Our task is to find, among 9 crystals of space group P4/mmm, a crystal whose maximum zone-centre phonon frequency without LO shift equals 271.21 cm⁻¹ within 20.00 cm⁻¹. Calculations with PBEsol in VASP are carried out for one candidate at a time.

The volume per atom of each candidate is known from earlier calculations and is listed in the following table.

| candidate | volume per atom (Å³) |
|---|---|
| Co2AgIr | 13.0 |
| BaNaTi2O6 | 12.0 |
| SrMg2In | 28.4 |
| BeNiPt2 | 12.2 |
| Sc2AlInN4 | 11.0 |
| TaMo2 | 16.0 |
| FeAuPt2 | 14.8 |
| CoPdSn4 | 20.6 |
| K2PdBr4 | 33.1 |

Since earlier results for crystals of space group P4/mmm show that a larger volume per atom mostly accompanies a lower maximum zone-centre phonon frequency without LO shift, we let the volume per atom guide the choice.

The first candidate is SrMg2In. Its maximum zone-centre phonon frequency without LO shift comes out as 215.75 cm⁻¹. As the result is too low, we proceed to CoPdSn4, whose volume per atom of 20.6 Å³ is smaller. The calculation gives 187.01 cm⁻¹. Contrary to the guide, the value for CoPdSn4 departs from the target. The volume per atom does not account for everything, and the search is continued. Since the value is too low, the next candidate should have a smaller volume per atom. We choose TaMo2 (16.0 Å³), which gives 258.89 cm⁻¹. The value is within the tolerance of the target, and this crystal is the one sought.